We have 9 crystals that contain bismuth. We want one with a minimum direct gap of 0.58 eV, give or take 0.04 eV. Each candidate is calculated in turn with HSE06 in VASP 6.6.1. Before these calculations, all structures had been relaxed with rev-vdW-DF2. The candidates and their known mean atomic mass:

\begin{tabular}{lrr}
\hline
candidate & structure & mean atomic mass (u) \\
\hline
GeBi2Te2Se2 & R3m & 129 \\
AuBiNF & P3m1 & 110 \\
AgBiNF & P3m1 & 87 \\
PbBi2Te4 & R-3m & 162 \\
Ge2BiSbSe5 & P3m1 & 97 \\
CuBiNF & P3m1 & 76 \\
GeBi3SbTe7 & P3m1 & 143 \\
CuBiNCl & R3m & 80 \\
GeBiSbTe4 & R3m & 131 \\
\hline
\end{tabular}

Earlier results on crystals that contain bismuth help here. Where the mean atomic mass is higher, the minimum direct gap is mostly smaller. The next candidate is chosen on this basis.

The search begins with CuBiNF, which gives 1.45 eV.

The result is too high. GeBiSbTe4 has a higher mean atomic mass, namely 131 u. It comes out at 0.67 eV.

Linear estimate from the last two results: mean atomic mass about 137 u. Closest remaining candidate GeBi3SbTe7 (143 u) gives 0.62 eV.

This is the crystal we wanted. No further candidates are needed.